The search here runs through 10 crystals that contain zinc, looking for a formation energy of −1.13 eV/atom within 0.05 eV/atom. Each candidate is calculated in turn with rev-vdW-DF2, using VASP. For every candidate, the mean atomic mass is known in advance, as follows.

```
candidate   structure  mean atomic mass (u)
Zn4Te3Se         P4mm                    90
Mg2ZnCu3O6         Pm                    33
Sc2ZnGa        P4/mmm                    56
Mg2ZnSnO5        P3m1                    35
Zn4SnTe4Se        R3m                    97
MgZnSeS           R3m                    50
ZnPbO2         P4/nmm                    76
Zn3GeO4            Cm                    42
ZnSnTeSe        P-6m2                    98
ZnSnN2           P3m1                    53
```

A useful pattern holds for crystals that contain zinc in earlier results: a higher mean atomic mass mostly comes with a higher formation energy.

The first candidate is ZnSnTeSe, and its formation energy comes out as −0.19 eV/atom. Since the value is above the target, Sc2ZnGa follows, its mean atomic mass of 56 u being lower. It returns −0.54 eV/atom. Too high, then. Next is Mg2ZnSnO5, whose mean atomic mass of 35 u is lower, and it yields −2.03 eV/atom. A straight line through the last two results puts the target at a mean atomic mass of about 48 u. Of the candidates left, MgZnSeS comes nearest (50 u), and it gives −1.11 eV/atom. This crystal fits, and the search ends here.